**Crystals that contain tantalum: a search on volume per atom**

Target: a volume per atom of 10.0 Å³, within 0.3 Å³. The candidates are 12 crystals that contain tantalum. We run PBEsol calculations in the unnamed code, one crystal after another.

Each candidate comes with a known mean atomic mass, shown here.

| candidate | mean atomic mass (u) |
|---|---|
| TaMo2 (P-3m1) | 124.3 |
| TaAl (P4/mmm) | 104.0 |
| HfTaV2Ge2 (P4mm) | 101.1 |
| Zr3Ta3Al2C4 (P3m1) | 76.5 |
| TaPt5 (C2/m) | 192.7 |
| Ta5NbC3 (Cm) | 114.9 |
| TaMo3N4 (C2/m) | 65.6 |
| Ta6C5 (C2/m) | 104.2 |
| LuTaO4 (C2/c) | 70.0 |
| TaBC2 (P6_3mc) | 53.9 |
| LuTaS2 (P-6m2) | 105.0 |
| Zr2TaGe2 (P4/mbm) | 101.7 |

Earlier results for crystals that contain tantalum show a trend. Those with a higher mean atomic mass mostly have a larger volume per atom. We use this to guide the choice.

1. The search begins with Ta6C5, which gives 11.8 Å³.
2. The result is above the target. The next candidate should have a lower mean atomic mass. We take Zr3Ta3Al2C4, whose mean atomic mass is 76.5 u, and get 14.3 Å³.
3. The rule of thumb fails for Zr3Ta3Al2C4. Its result moved away from the target, so the mean atomic mass is not the whole story. Since the value is too high, we look for a lower mean atomic mass. TaBC2 has 53.9 u. It gives 10.3 Å³.

This crystal matches the target within the tolerance. The search is done.